The question was which of 14 films with (010) faces has a band gap of 1.16 eV, within 0.10 eV. We calculated the band gap for one candidate at a time with PBEsol in Quantum ESPRESSO 7.5. The mean nearest-neighbour distance of each candidate was already known from earlier calculations and is listed below.

```
candidate        crystal structure                     film  mean nearest-neighbour distance (Å)
Ti2SiGe(010)                 P-6m2                    3.5 Å                                 2.48
Nb6AsP5(010)                  Imm2                   15.1 Å                                 2.49
MgZn2Se3(010)                 Imm2                    6.1 Å                                 2.41
Ta2O5(010)                    Cmmm                    6.5 Å                                 1.93
TiW3(010)                     Cmmm                    9.0 Å                                 2.69
Cd3Te2Se(010)                 Imm2                   13.5 Å                                 2.68
SiGeO4(010)                     Pc                   10.2 Å                                 1.65
MgZn2Te2Se(010)               Imm2                    6.4 Å                                 2.55
GeSnO4(010)                   Cmmm                   13.1 Å                                 1.93
LiBO2(010)                  P2_1/c                   10.9 Å                                 1.49
NiAs2(010)                    Pnnm                   11.5 Å                                 2.31
ZrHf2Ni3(010)                    –  15 Å, Zr at the surface                                 2.60
Fe3Ni(010)                    Cmmm                    5.8 Å                                 2.41
CsO(010)                      Immm                    6.4 Å                                 2.15
```

Earlier results for films with (010) faces showed that those with a larger mean nearest-neighbour distance mostly have a smaller band gap. This guided the choice of candidates.

We started with SiGeO4(010), which gave 3.57 eV. Too high. The next candidate, NiAs2(010), had a larger mean nearest-neighbour distance of 2.31 Å and came out at 0.00 eV. From a linear estimate through the last two results, the target lay near a mean nearest-neighbour distance of 2.10 Å. Of the candidates left, CsO(010) came closest with 2.15 Å. It gave 1.23 eV. The result was within the tolerance, and the search ended with this crystal.